# Screening crystals of space group R-3m for a chosen heat capacity at 300 K

The target is a heat capacity at 300 K of 19.27 J/(K·mol of atoms), within 0.20 J/(K·mol of atoms), among 10 crystals of space group R-3m. Each candidate is calculated separately with LDA in VASP. The candidates and their known mean atomic mass are as follows:

| candidate | mean atomic mass (u) |
|---|---|
| NaCoO2 | 28.48 |
| ZnGeN2 | 41.51 |
| Ca2PI | 59.51 |
| Ca2AsI | 70.49 |
| NaInO2 | 42.45 |
| Sr2NCl | 56.17 |
| NaYSe2 | 67.46 |
| CdGeN2 | 53.26 |
| Ba2NCl | 81.03 |
| NaYS2 | 44.00 |

In earlier results for crystals of space group R-3m, mean atomic mass and heat capacity at 300 K mostly rise together, a higher mean atomic mass coming with a higher heat capacity at 300 K. The next candidate is chosen accordingly.

1. First comes Ba2NCl, which gives 24.16 J/(K·mol of atoms).
2. The value is too high, so NaYS2 is tried next for its lower mean atomic mass of 44.00 u. It gives 23.55 J/(K·mol of atoms).
3. This is more than the target, which points toward a lower mean atomic mass. ZnGeN2, with 41.51 u, gives 20.06 J/(K·mol of atoms).
4. This is above the target. A candidate with a lower mean atomic mass should help, and NaCoO2 has one, at 28.48 u. Its result is 18.42 J/(K·mol of atoms).

No untried candidate has a mean atomic mass between 28.48 u and 41.51 u, the range indicated by the results and the search rule. The search therefore ends without a hit. Of the crystals tried, ZnGeN2 came closest, at 20.06 J/(K·mol of atoms).